Target: a mean nearest-neighbour distance of 2.7735 Å for Cd3SeS2 (P-3m1), with a tolerance of 0.0006 Å. We vary the biaxial strain in the (10-10) plane and calculate each case with PET-OMat-S in UPET 0.3.1. Only 0, +0.5, +1 and +1.5 % are possible settings for a run here.

The first calculation is at 0 %, and it gives 2.7805 Å. The first run used an end of the available range and gave a value above the target. Only settings on one side remain, so +1 % is run next. It gives 2.7732 Å. That is inside the tolerance. No further runs are needed. Exactly 2.7735 Å lies, by interpolation, at about +0.959 %.